**Search among crystals that contain silicon for a chosen maximum zone-centre phonon frequency without LO shift**

This section describes a search among 11 crystals that contain silicon for a maximum zone-centre phonon frequency without LO shift of 404.12 cm⁻¹, within a tolerance of 10.00 cm⁻¹. Each candidate was calculated in turn with PBEsol as implemented in SIESTA 5.4.2.

From earlier calculations, the volume per atom of each candidate is known. We list these values here.

```
candidate,structure,volume per atom (Å³)
BaScSiH,P-6m2,21.69
CaSi2,R-3m,21.95
SiC,Pmma,10.70
SiSn,Pmma,27.09
Si3Ge,P-4m2,20.92
Si5Pb,P3m1,23.08
Si6GeSn,P-42m,22.29
Si6SnPb,P-42m,24.05
Ti2GaSi,P6_3/mmc,16.81
SrSi2,R-3m,24.40
Si4GePb,Imm2,23.62
```

Earlier results for crystals that contain silicon show that those with a larger volume per atom mostly have a lower maximum zone-centre phonon frequency without LO shift. We use this to guide the choice of candidates.

Starting with Si6GeSn, we obtain a maximum zone-centre phonon frequency without LO shift of 474.51 cm⁻¹. This is too high, so the next candidate should have a larger volume per atom. We chose Si6SnPb, with a volume per atom of 24.05 Å³, which gives 453.46 cm⁻¹. Too high a value calls for a larger volume per atom. The next candidate is SrSi2, at 24.40 Å³, and it gives 405.39 cm⁻¹. The search is complete: this is the crystal being looked for.